This search covers 16 films with (110) faces that contain oxygen. The target is an ionisation energy of 3.9 eV, with a tolerance of 0.2 eV, and I calculate the candidates singly with r2SCAN in VASP.

Before choosing, I collected the mean nearest-neighbour distance of each candidate from earlier calculations, as shown in the following table.

| candidate | crystal structure | film | mean nearest-neighbour distance (Å) |
|---|---|---|---|
| BaO2(110) | I4/mmm | 13.3 Å | 1.889 |
| LaSO(110) | Cmce | 8.1 Å | 2.197 |
| YAsO4(110) | I4_1/amd | 7.5 Å | 1.796 |
| SnO2(110) | rutile | 6.8 Å | 2.009 |
| LuPO4(110) | I4_1/amd | 9.6 Å | 1.656 |
| MgO(110) | zinc blende | 6.5 Å | 1.905 |
| Ba2YNbO6(110) | Fm-3m | 11.9 Å | 2.156 |
| Li2SiO3(110) | Cmc2_1 | 14.0 Å | 1.703 |
| PbO2(110) | rutile | 10.6 Å | 2.134 |
| TaRhO4(110) | I4_1md | 4.7 Å | 1.912 |
| HfMoN2O2(110) | C2/m | 7.5 Å | 1.849 |
| ZrHfO4(110) | I4_1/a | 7.1 Å | 2.012 |
| TiO2(110) | P4_2/mnm | 9.7 Å | 1.889 |
| ZnO(110) | rock salt | 12.1 Å | 2.066 |
| Zn2CdO3(110) | Cmc2_1 | 10.1 Å | 1.972 |
| K2O(110) | antifluorite | 9.0 Å | 2.656 |

To choose the next candidate, I relied on earlier results for films with (110) faces that contain oxygen: in these, a larger mean nearest-neighbour distance mostly comes with a lower ionisation energy. The first candidate is Ba2YNbO6(110), with an ionisation energy of 5.4 eV. The value is above the target. I therefore chose LaSO(110), with its larger mean nearest-neighbour distance of 2.197 Å, and got 3.9 eV. This crystal meets the target of 3.9 eV, and I stopped the search here.